# Search over share of Te replaced by Se for the target lattice parameter b of BiSbTe3 (single layer)

Target: a lattice parameter b of 7.37 Å for BiSbTe3 (single layer), tolerance 0.02 Å. Variable: share of Te replaced by Se. Calculations: PBEsol in VASP. The accessible settings are limited to 0, 16.7, 66.7, 83.3 and 100 %.

At 66.7 %, the first result is 7.15 Å. The value is too low, and the direction of change is not yet known. A second run at 0 % gives 7.44 Å.

The last two runs, joined by a straight line, give an estimate of about 16 %. The next run is at 16.7 %, the nearest setting available, and gives 7.37 Å. This is within tolerance of the target, and the search ends.